**A worked search: matching a target refractive index among crystals of three elements**

We want to find, among 16 crystals of three elements, a crystal with a refractive index of 2.145, allowing 0.070 either way. The refractive index is calculated for one candidate after another with PBE in VASP. Here is the band gap for each candidate, as found in earlier calculations.

| candidate | structure | band gap (eV) |
|---|---|---|
| Na4BrCl3 | Pm-3m | 4.7 |
| Al2B3Sb5 | C2 | 0.7 |
| YAlP2 | P3m1 | 1.3 |
| ZrSO | half-Heusler | 1.2 |
| K8SeS3 | Pm-3m | 2.2 |
| ScTaO4 | I4_1/a | 3.8 |
| Mg4TeSe3 | P-43m | 2.1 |
| Zn4SeS3 | R3m | 1.4 |
| Al7BN8 | Pm | 3.9 |
| MgAl2O4 | spinel | 5.1 |
| AlBiO3 | R3c | 2.9 |
| LiMgN | half-Heusler | 2.3 |
| HfTeO4 | Cmmm | 1.4 |
| KCdF3 | cubic perovskite | 3.1 |
| Hf2GeN4 | I-42d | 1.7 |
| Li2ZrN2 | P-3m1 | 1.7 |

When we look at earlier results for crystals of three elements, a larger band gap tends to go with a lower refractive index. That gives us a sensible way to choose.

1. The first candidate is Na4BrCl3, and its refractive index comes out as 1.603.
2. Since the value falls short, we look for a smaller band gap. ScTaO4 has 3.8 eV, and its result is 2.312.
3. A linear estimate from the last two results suggests a band gap of about 4.0 eV. Among the crystals still left, Al7BN8 is nearest, at 3.9 eV. Its result is 2.162.

We are now close enough to the target of 2.145, and this crystal is the one we wanted.